The aim is to find, among 9 crystals that contain sulfur, one with a bulk modulus of 67.84 GPa, within a tolerance of 1.00 GPa. The calculations use SevenNet-l3i5+D3(BJ) in SevenNet and are done one candidate at a time.

The volume per atom of each candidate is known from earlier calculations and is listed below.

| candidate | structure | volume per atom (Å³) |
|---|---|---|
| CdS | P6_3mc | 25.3 |
| In2S3 | R-3m | 22.1 |
| GaInSeS | P-6m2 | 25.7 |
| WMo3Te2SeS5 | Pm | 19.2 |
| HfS2 | P6_3mc | 21.9 |
| AgGaS2 | I-42d | 21.3 |
| GeSnSe2S2 | P1 | 26.3 |
| Zn3Bi2S2Cl8 | C2/m | 23.9 |
| MgZn3HgS5 | R3m | 21.3 |

We rely on a trend seen in earlier results for crystals that contain sulfur. Those with a larger volume per atom mostly have a lower bulk modulus.

Starting with GaInSeS, we obtain 34.55 GPa.

The value lies below the target. The next candidate, MgZn3HgS5, has a smaller volume per atom of 21.3 Å³ and yields 67.54 GPa.

This crystal meets the target of 67.84 GPa, and the search stops after two runs.